The aim is to find the pressure that brings the mean nearest-neighbour distance of BAsO4 (I-4) to 1.5029 Å with a tolerance of 0.0006 Å. Calculations are carried out at the PBEsol level in Quantum ESPRESSO. Runs are available exclusively at 0, 3, 6 and 9 GPa, and no intermediate settings were examined.

Starting at 3 GPa, we obtain 1.5100 Å. The result to date is too high. It is established that pressure usually brings the atoms closer together, so the search continues with 9 GPa, for which a value of 1.5030 Å is obtained. This value meets the target within the tolerance, and no further calculations are required.